Search among crystals that contain lithium for a target volume per atom

Among 13 crystals that contain lithium, which one has a volume per atom of 8.8 Å³, within 0.6 Å³? PBE calculations in VASP 6.6.1 are run for one candidate at a time.

Candidates and their known mean atomic mass:

| candidate | mean atomic mass (u) |
|---|---|
| Li3H8 (P-3m1) | 3 |
| LiW (Cmmm) | 95 |
| Li2Zr2O3 (I4/mmm) | 35 |
| Li3Os (P6_3/mmc) | 53 |
| RbLiAlH4 (F-43m) | 18 |
| LiBe (P4/mmm) | 8 |
| Li3H2 (I4/mmm) | 5 |
| LiC4 (Cmmm) | 11 |
| LiAl3O (P3m1) | 21 |
| LiSn2 (P2/c) | 81 |
| CaLi (WC type) | 24 |
| LiH (P4_2/mmc) | 4 |
| Li3Zn2 (Cmmm) | 30 |

Among crystals that contain lithium, those with a higher mean atomic mass mostly have a larger volume per atom. The search uses this.

First candidate: CaLi, with 33.5 Å³. This is too high. The next candidate is LiH, whose mean atomic mass is lower, at 4 u. It gives 10.2 Å³. A straight line through the last two results puts the target at a mean atomic mass of about 3 u. Of the candidates left, Li3H8 comes nearest, with 3 u. It gives 8.0 Å³. No match found. Going by the results so far and the search rule, the wanted crystal should have a mean atomic mass from 3 u to 4 u. No untried candidate has a mean atomic mass in this range. The closest result was 8.0 Å³, for Li3H8.